### Selection of a crystal with a given maximum atomic spin moment from a set of crystals of space group C2/m that contain iridium

The task is to identify which of 11 crystals of space group C2/m that contain iridium has a maximum atomic spin moment of 2.6 μB within 0.1 μB. Candidates are calculated one after another with PBEsol, using VASP 6.6.1.

The following table lists the mean nearest-neighbour distance of the candidates as determined in earlier calculations.

```json
[
  {"candidate": "Co5Ir", "mean nearest-neighbour distance (Å)": 2.445},
  {"candidate": "Li2IrO3", "mean nearest-neighbour distance (Å)": 1.874},
  {"candidate": "V3IrO8", "mean nearest-neighbour distance (Å)": 1.902},
  {"candidate": "Na2IrO3", "mean nearest-neighbour distance (Å)": 2.118},
  {"candidate": "CoIr2Ru3", "mean nearest-neighbour distance (Å)": 2.597},
  {"candidate": "Mn2PdIr", "mean nearest-neighbour distance (Å)": 2.604},
  {"candidate": "Mn2CoIr", "mean nearest-neighbour distance (Å)": 2.432},
  {"candidate": "Al3CoIr2", "mean nearest-neighbour distance (Å)": 2.510},
  {"candidate": "MnIr", "mean nearest-neighbour distance (Å)": 2.603},
  {"candidate": "Co2PtIr", "mean nearest-neighbour distance (Å)": 2.576},
  {"candidate": "Mn2CuIr", "mean nearest-neighbour distance (Å)": 2.561}
]
```

Earlier results for crystals of space group C2/m that contain iridium show that those with a larger mean nearest-neighbour distance mostly have a larger maximum atomic spin moment. This was used to guide the choice of candidates.

The first candidate is Co5Ir, for which a maximum atomic spin moment of 1.8 μB is obtained. With the result below the target, Mn2PdIr is selected next for its larger mean nearest-neighbour distance of 2.604 Å. This yields 3.1 μB. From a linear estimate, a mean nearest-neighbour distance of about 2.543 Å is expected to give the target. The calculation is therefore performed for Mn2CuIr (2.561 Å), the closest remaining candidate, giving 2.6 μB. Mn2CuIr meets the target with 2.6 μB, after three runs.